Data on Zn4Se3S (Pmm2): lattice parameter a versus pressure

Calculations with rev-vdW-DF2 in VASP 6.6.1 were used to determine at which pressure the lattice parameter a of Zn4Se3S (Pmm2) comes to 3.510 Å, within 0.005 Å. Runs are available at 0, 2, 4 and 6 GPa and at no other settings, which means the setting in question can only be one of these.

At 0 GPa, the first value obtained is 3.615 Å.
It is known that pressure usually shortens the lattice parameters. With the current value too high, this pointed the search toward 4 GPa, and the run there gave 3.540 Å.
A straight line through the last two runs reaches the target at about 5.6 GPa, so the nearest available setting, 6 GPa, is taken next and gives 3.510 Å.
The result is within the tolerance of the target, which concludes the search.